At what biaxial strain in the (0001) plane does the volume per atom of Bi3TeSe2 (P-3m1) reach 30.1 Å³, within 0.1 Å³? Calculations with PET-OMat-S+D3(BJ) in UPET 0.3.1 were used to find out. Calculations are available only at the following settings: -3, -1.5, 0, +1.5 and +3 %.

The search begins at +3 %, which gives 31.2 Å³. The value so far is too high. Since stretching a crystal usually gives it more volume, the next setting to try is +1.5 %, which gives 31.0 Å³. The last step went the right way but not far enough, so the next run is at 0 %, further on. It gives 30.7 Å³. A straight line through the last two runs reaches the target at about -3.0 %. The nearest available setting is -3 %, which gives 30.1 Å³. That meets the target within the tolerance, which ends the search after four runs.